At which pressure does the lattice parameter b of SiGe4C3 (Pmm2) come to 6.3204 Å, within 0.0500 Å? Calculations with r2SCAN+rVV10 in VASP answer this. You may choose from 0, 2, 4 and 8 GPa, and no other settings are possible.

Starting at 0 GPa, the result is 6.9439 Å. So far the result is too high, and it is known that pressure usually shortens the lattice parameters. The search therefore continues with 2 GPa and obtains 6.5632 Å.

The last two runs, joined by a straight line, point to about 3.3 GPa. At 4 GPa, the nearest setting available, the result is 6.3119 Å. That is close enough to 6.3204 Å to lie within the tolerance, so the search stops after three runs.

In the table that follows, the runs described above are given in the same order as they were run.

| pressure (GPa) | b (Å) |
|---|---|
| 0 | 6.9439 |
| 2 | 6.5632 |
| 4 | 6.3119 |